### Matching a set mean nearest-neighbour distance for Ti3WSi4 (Pmm2) by varying the pressure

This entry records a search for the pressure that brings the mean nearest-neighbour distance of Ti3WSi4 (Pmm2) to 2.6062 Å, with a tolerance of 0.0010 Å. Each run uses PET-OMat-S in UPET. Runs can be carried out at 0, 2, 4, 6 and 8 GPa, and nowhere in between.

The initial calculation, at 6 GPa, returns 2.6000 Å. At this stage the result is too low. It is known that pressure usually brings the atoms closer together, so the search moved to 4 GPa, which gave 2.6065 Å. The result is within the tolerance, and no further runs are needed.